Cd2TeSe (P3m1): search over thickness of a film with (11-20) faces for a target minimum direct gap

Question for this entry: at which thickness of a film with (11-20) faces does the minimum direct gap of Cd2TeSe (P3m1) come to 2.9 eV (within 0.1 eV)? I answer it with HSEsol runs in VASP. The structures are not relaxed at this level. I took them from a PBE relaxation done beforehand. For this, I am restricted to runs at 4.5, 6.8, 9.1 and 11.3 Å.

Run 1 at 11.3 Å: 1.9 eV. My starting point was already at the end of the range, and the result there was too low. That leaves only one direction to go, so the next run was 6.8 Å, which gave 2.4 eV.

Closer, but not there yet. Going further in the same direction, 4.5 Å gives 2.9 eV. Close enough to 2.9 eV. Search done.